## Finding the shear strain between [100] and [010] that gives Nb2AsP (Imm2) a chosen mean nearest-neighbour distance

For Nb2AsP (Imm2), we look for the shear strain between [100] and [010] that gives a mean nearest-neighbour distance of 2.5045 Å, to within 0.0020 Å. Each run is a PET-OMAD-S calculation in UPET. We can carry out runs at 0, +1.8, +3.6 and +5.4 % and at no other settings.

The search opens with a run at 0 %, which gives 2.5399 Å. Starting at an end of the range gave a value that was too high. That leaves a single direction to search in, and the next choice is +1.8 %. It yields 2.5296 Å. By a straight-line estimate from the two latest runs, we need about +6.2 %. The closest setting is +5.4 %, which gives 2.5050 Å. That is close enough to the target of 2.5045 Å, so we stop.